Target: a minimum direct gap of 3.251 eV for Ba2ZrTiO6 (Amm2), tolerance 0.007 eV. Variable: strain along [100] under uniaxial stress. Calculations: LDA+U in SIESTA. Structural relaxation was done separately, with PBE, prior to these calculations. Only the settings -1, -0.5, 0, +0.5 and +1 % can be run.

The search starts at 0 %, which gives 3.277 eV.

The result is above the target. A second run at -0.5 % is needed to see which way to go, and it gives 3.312 eV.

A straight line through the last two runs reaches the target at about +0.37 %. The nearest available setting is +0.5 %, which gives 3.247 eV.

This is within tolerance of the target, and the search ends.